The question here is which of 12 crystals that contain sulfur has a mean nearest-neighbour distance of 2.525 Å, within 0.020 Å. We calculate the mean nearest-neighbour distance one candidate at a time with PET-OMAD-S in UPET. The table below gives the mean atomic mass of each candidate, which we know in advance.

```
candidate              mean atomic mass (u)
Mg2CdS3 (I-4m2)                        42.9
BiTeS (C2/m)                          122.9
Cd5Te4S (R3m)                         110.5
Mg6Te2SeS3 (P3m1)                      48.0
Hg6Te3SeS2 (Pmmm)                     144.1
Sb4Te3S3 (C2/m)                        96.6
Zn3PbS4 (R3m)                          66.4
TaVS5 (I4mm)                           56.0
K2PtS2 (Immm)                          67.5
ScCuS2 (I-42d)                         43.2
Hg5Se2S3 (I-4m2)                      125.7
Sn2Pb2TeSeS2 (P4/mmm)                 115.3
```

We can use a trend from earlier results: among crystals that contain sulfur, the mean atomic mass and the mean nearest-neighbour distance mostly rise together. So when the mean nearest-neighbour distance should be larger, we pick a candidate whose mean atomic mass is higher.

1. We start with Hg5Se2S3, and its mean nearest-neighbour distance comes out as 2.579 Å.
2. Too high. Sn2Pb2TeSeS2, whose mean atomic mass is 115.3 u, is lower in mean atomic mass and gives 3.009 Å.
3. With Sn2Pb2TeSeS2 we actually got further from the target, which the rule of thumb didn't predict. Clearly the mean atomic mass doesn't decide everything. To bring the value down, we picked Mg2CdS3, with a lower mean atomic mass of 42.9 u, and obtained 2.459 Å.
4. The linear estimate from the last two results is a mean atomic mass of about 51.6 u. We take Mg6Te2SeS3 (48.0 u), the closest one left, and get 2.520 Å.

This is the one, so we stop the search here.